This example shows how to search for the strain along the line at right angles to a shortest lattice vector under uniaxial stress that brings the mean nearest-neighbour distance of Y2C2IBr (single layer) to 2.2144 Å, within 0.0005 Å. Each run is a PBE calculation in CP2K 2026.2. We are limited to a fixed set of settings here, namely -3, -1.5, 0, +1.5 and +3 %, so no other values can be chosen.

The first run, at 0 %, gives 2.2181 Å.
At the moment the value is too high. It helps to recall that stretching a crystal usually moves its atoms apart. Following this, we choose −3 %, and the result is 2.2146 Å.
This lies within the tolerance, so the search is finished after two runs.